The share of Se replaced by S at which GeSnSe4 (single layer) has a band gap of 0.95 eV (tolerance 0.04 eV) is determined from a series of PBEsol calculations with VASP. Calculations are available only at 0, 25, 62.5, 87.5 and 100 %.

Run 1: 25 %, result 0.24 eV. Below target, direction unknown. A second run at 62.5 % gives 0.54 eV. Right direction, insufficient step. Continuing to 87.5 % gives 0.81 eV. The value moved toward the target without reaching it, so the setting is taken further, to 100 %. Result: 0.95 eV. The deviation from the target 0.95 eV is within the tolerance, so the search stops here.

Complete list of runs, in order of execution:

```
share replaced (%)	band gap (eV)
25	0.24
62.5	0.54
87.5	0.81
100	0.95
```